Finding the share of Ti replaced by Sn that gives ZrTiO4 (Pmma) a chosen band gap

At which share of Ti replaced by Sn does the band gap of ZrTiO4 (Pmma) reach 2.37 eV, within 0.01 eV? We answer this with r2SCAN calculations in the unnamed plane-wave code. We can run the calculation only at 0, 25, 50, 75 and 100 %.

We start the search at 25 %, which gives 2.28 eV. We are below the target but cannot yet tell which way to move, so we calculate at 0 % as well. This gives 2.21 eV. From a linear estimate through the last two points, the target lies at about 57 %. At 50 %, the closest available setting, the calculation gives 2.37 eV. This lies within the tolerance, and the search ends after three runs.